Among 8 crystals that contain aluminium, we look for a band gap of 1.3 eV, within 0.1 eV, and run PBEsol in Quantum ESPRESSO on one candidate at a time. A relaxation with LDA precedes these calculations and fixes the structures.

The table lists the mean atomic mass of each candidate, which is already known.

```
candidate             mean atomic mass (u)
Al2InSb3 (I-4m2)                      89.0
AlGaIn2Sb2As2 (Pmm2)                  90.0
ScAlGaN3 (Imm2)                       30.6
GaAlN2 (P3m1)                         31.2
Ti3NbAl2C2 (P3m1)                     39.3
Al3AsP2 (I-4m2)                       36.3
AlInCu2O4 (C2/m)                      41.6
AlGa3P2N2 (Cmm2)                      40.8
```

The choice follows a trend in earlier results for crystals that contain aluminium: a higher mean atomic mass usually comes with a smaller band gap. The search starts with GaAlN2 and yields 3.0 eV. The result exceeds the target. We therefore pick Al2InSb3, whose mean atomic mass is higher at 89.0 u, and obtain 0.9 eV. Since the value lies below the target, we choose a lower mean atomic mass and calculate AlInCu2O4 (41.6 u), which gives 1.0 eV. The result falls short of the target. We therefore pick Al3AsP2, whose mean atomic mass is lower at 36.3 u, and obtain 1.3 eV. The search therefore ends with this crystal after four runs.